Finding the pressure that gives Co2SiO4 (spinel) a target volume per atom

Task: find the pressure at which the volume per atom of Co2SiO4 (spinel) reaches 9.319 Å³, within 0.030 Å³. Each run calculates the volume per atom with PET-OMat-S in UPET. Each run must use one of the following settings: 0, 4, 8 and 12 GPa.

At 0 GPa, the first calculation gives 9.831 Å³. With the value too high, the search moves toward 8 GPa because pressure lowers the volume per atom. That run gives 9.466 Å³.

Drawing a straight line through the last two runs puts the target at about 11.2 GPa. The run at 12 GPa, nearest to it, gives 9.310 Å³. The tolerance is met, which completes the search after three runs.